**Adjusting share of Al replaced by In to obtain a given lattice parameter a for Al4Sb3As (P-43m)**

I want to find the share of Al replaced by In at which Al4Sb3As (P-43m) has a lattice parameter a of 6.4130 Å, within 0.0200 Å. For this, I run PBEsol calculations in VASP. My calculations are restricted to the settings 0, 25, 50, 75 and 100 %, so I cannot evaluate any value in between.

I begin with a run at 25 % and obtain 6.1334 Å. Too low so far. Since a single point does not tell me the direction, I run at 0 % as well and obtain 6.0467 Å. The last step went the wrong way, so I go to 75 %, on the other side. It gives 6.3188 Å. The direction was right, but the step too short. At 100 %, further on, the result is 6.4171 Å. That meets the target of 6.4130 Å within the tolerance, and the search ends after four runs. Interpolated between the runs, the value of exactly 6.4130 Å lies at about 99.0 %.